Here the goal is a mean nearest-neighbour distance of 2.665 Å for TiAl6Mo (P4/mmm), within 0.006 Å, and the setting to vary is biaxial strain in the (001) plane. All runs use PBEsol in GPAW 26.7.0. The available runs are at -3.6, -2.4, -1.2 and 0 %, and computing at any other setting was not possible.

The first run, at 0 %, gives 2.680 Å. So far the result is too high, and stretching a crystal usually moves its atoms apart. That points to -2.4 %, and running it gave 2.616 Å. The target lies between the results at -2.4 % and 0 %, so the next run is at -1.2 %, in between. It gives 2.648 Å. No setting hits the target. The target of 2.665 Å lies between the results for -1.2 % and 0 %, two neighbouring settings, but neither is within tolerance. The closest is 0 % at 2.680 Å, and a straight line between the two results reaches the target at about -0.6 %.